### Minimum direct gap across crystals that contain oxygen: finding a suitable candidate

Target: a minimum direct gap of 2.48 eV, within 0.20 eV. Candidates: 9 crystals that contain oxygen. Method: GLLB-SC in GPAW 26.7.0, one crystal per run. Structural relaxation was done separately, with PBEsol, ahead of the calculations reported here. Each candidate's mean atomic mass is known beforehand and appears in the table below.

| candidate | structure | mean atomic mass (u) |
|---|---|---|
| MgTiGeO5 | Amm2 | 28.10 |
| PbZrO3 | cubic perovskite | 69.28 |
| Y3GaO6 | Cmc2_1 | 43.24 |
| Li5SbO5 | C2/m | 21.50 |
| SiO2 | P4_32_12 | 20.03 |
| Li8GeO6 | R-3 | 14.94 |
| MgAl2O4 | spinel | 20.32 |
| HfTiSn2O6 | P4/mmm | 55.98 |
| RbAgO | I4/mmm | 69.78 |

Among crystals that contain oxygen, a higher mean atomic mass has mostly gone with a smaller minimum direct gap in earlier results, and this guides which candidate to try next. First up is MgTiGeO5, with a calculated minimum direct gap of 4.98 eV. That is above the target, so the next candidate should have a higher mean atomic mass: HfTiSn2O6, whose mean atomic mass is 55.98 u. It gives 2.35 eV. That result is within the tolerance, so this crystal is the one sought.